Adjustment of the volume per atom of NbC (rock salt) through the pressure

Runs at different values of the pressure were performed with PBEsol in SIESTA in order to bring the volume per atom of NbC (rock salt) to 10.955 Å³, within 0.010 Å³. The set of settings for which runs are possible is limited to 0, 1.5, 3 and 6 GPa.

At 6 GPa, a value of 10.870 Å³ is obtained. It is known that pressure lowers the volume per atom. With the value so far too low, 1.5 GPa was therefore calculated next, giving 11.017 Å³. Assuming a linear dependence between the last two points, the target would be reached at about 3.4 GPa. At 3 GPa, the nearest setting available, 10.961 Å³ is obtained. This result meets the target within the tolerance. The search was accordingly concluded, three runs having been made in all.